This search looked for a crystal among 9 crystals of space group Pmmm whose density was 13.505 g/cm³ to within 0.300 g/cm³. Each candidate was calculated separately with PBEsol in VASP. Each candidate is listed below with its mean atomic mass, which was known before the search.

| candidate | mean atomic mass (u) |
|---|---|
| HfTi7Si8 | 46.14 |
| TiNb7N8 | 50.64 |
| ZrTa7Si8 | 98.91 |
| Mn2GaPt | 93.67 |
| AlFeRe2 | 113.81 |
| Si2GeSnSe8 | 73.27 |
| MnFePdPt | 103.07 |
| SrCa | 63.85 |
| Co2PdPt | 104.84 |

Candidates were picked using a trend seen in earlier results for crystals of space group Pmmm, where those with a higher mean atomic mass mostly showed a higher density.

1. MnFePdPt was calculated first and gave 12.672 g/cm³.
2. The value was too low. The search moved to a higher mean atomic mass with Co2PdPt (104.84 u), which gave 13.601 g/cm³.

This crystal was within the tolerance of the target, and the search ended after two runs.